## Target mean nearest-neighbour distance for ZnS (wurtzite): search over biaxial strain in the (11-20) plane

Goal: a mean nearest-neighbour distance of 2.3284 Å for ZnS (wurtzite), within 0.0020 Å, by varying the biaxial strain in the (11-20) plane. All runs use Stillinger-Weber in LAMMPS. Each run must use one of the following settings: -3.6, -2.4, -1.2 and 0 %.

Run 1 at 0 %: 2.3409 Å. The value is too high, and stretching a crystal usually moves its atoms apart. The next setting is therefore -2.4 %, with a result of 2.3149 Å. From a straight line through the last two results, the target lies near -1.2 %. At -1.2 %, the closest available setting, the result is 2.3278 Å. With this result inside the tolerance, the search for 2.3284 Å is complete.